There are 13 candidates, all crystals that contain fluorine. The goal is a maximum zone-centre phonon frequency without LO shift of 379.5 cm⁻¹, with a tolerance of 10.0 cm⁻¹. Calculations use SevenNet-l3i5+D3(BJ) in SevenNet, one crystal at a time. Earlier calculations give the mean nearest-neighbour distance of each candidate:

```
candidate          structure  mean nearest-neighbour distance (Å)
LiYI2F2                  R3m                                 2.50
K2CdCl2F2             P4/mmm                                 2.55
Li3AgF4                 R-3m                                 2.07
BaHgAsF               P4/nmm                                 2.75
YTaBr7F                   P1                                 2.43
Na3ZrF8                 Cmcm                                 2.08
KMgF3       cubic perovskite                                 2.17
La2Lu2N3F3                Pm                                 2.29
AlCuF4                  Cmmm                                 1.87
La2Sc2N3F3                Pm                                 2.22
Li2TaOF5                P3_1                                 1.93
Mg3CdF8                 Pmmm                                 2.02
La2In2N3F3                Pm                                 2.22
```

For crystals that contain fluorine, mean nearest-neighbour distance and maximum zone-centre phonon frequency without LO shift tend to move in opposite directions. Earlier results show a larger mean nearest-neighbour distance mostly paired with a lower maximum zone-centre phonon frequency without LO shift. This steers the choice.

The opening candidate, Na3ZrF8, yields 578.0 cm⁻¹.

Too high. YTaBr7F, with a larger mean nearest-neighbour distance of 2.43 Å, comes next. It yields 439.1 cm⁻¹.

Fitting a straight line to the last two points gives a mean nearest-neighbour distance of about 2.58 Å. K2CdCl2F2, at 2.55 Å, is the nearest match left. It yields 386.4 cm⁻¹.

This is the crystal that was looked for. The search took three runs.